Using GPAW at the r2SCAN level, we looked for a crystal among 11 films that contain strontium whose electron affinity is 1.3 eV, within 0.1 eV, one calculation at a time. The table gives the band gap of each candidate, taken from earlier calculations.

```json
[
  {"candidate": "SrSnTe2(001)", "crystal structure": "–", "film": "13 Å, Sn at the surface", "band gap (eV)": 0.94},
  {"candidate": "SrB6(311)", "crystal structure": "Pm-3m", "film": "5.0 Å", "band gap (eV)": 0.22},
  {"candidate": "SrZn2N2(11-20)", "crystal structure": "P-3m1", "film": "3.6 Å", "band gap (eV)": 0.66},
  {"candidate": "Sr2PdO3(010)", "crystal structure": "Immm", "film": "8.0 Å", "band gap (eV)": 0.39},
  {"candidate": "SrF2(111)", "crystal structure": "fluorite", "film": "16.6 Å", "band gap (eV)": 7.24},
  {"candidate": "SrHBr(100)", "crystal structure": "P4/nmm", "film": "6.3 Å", "band gap (eV)": 4.27},
  {"candidate": "Sr3CrN3(0001)", "crystal structure": "P6_3/m", "film": "5.2 Å", "band gap (eV)": 0.50},
  {"candidate": "SrZrO2(11-20)", "crystal structure": "R3m", "film": "5.5 Å", "band gap (eV)": 0.17},
  {"candidate": "SrAgAs(11-20)", "crystal structure": "P6_3/mmc", "film": "8.9 Å", "band gap (eV)": 0.46},
  {"candidate": "SrC2(110)", "crystal structure": "I4/mmm", "film": "11.6 Å", "band gap (eV)": 2.06},
  {"candidate": "SrBrF(100)", "crystal structure": "P4/nmm", "film": "6.3 Å", "band gap (eV)": 4.42}
]
```

Earlier results for films that contain strontium suggest that the electron affinity is mostly smaller where the band gap is larger, and the search uses this as a guide.

The first candidate is SrZn2N2(11-20), with an electron affinity of 2.5 eV. Too high. A larger band gap should help, so SrHBr(100) (4.27 eV) comes next, giving 1.2 eV. That identifies the crystal sought, and no further candidates are needed.